This search looked for the share of N replaced by C that gave ZrN (rock salt) a volume per atom of 12.617 Å³, within 0.040 Å³. The volume per atom was calculated with PBE, using SIESTA. Runs were possible only at the settings 0, 25, 50, 75 and 100 %, so the calculations were limited to these values.

A first run was made at 75 %. It gave 12.865 Å³.
The value was above the target. Since one run could not show the direction, a second run was made at 50 %, which gave 12.641 Å³.
This met the target of 12.617 Å³ within the tolerance, so the search was complete.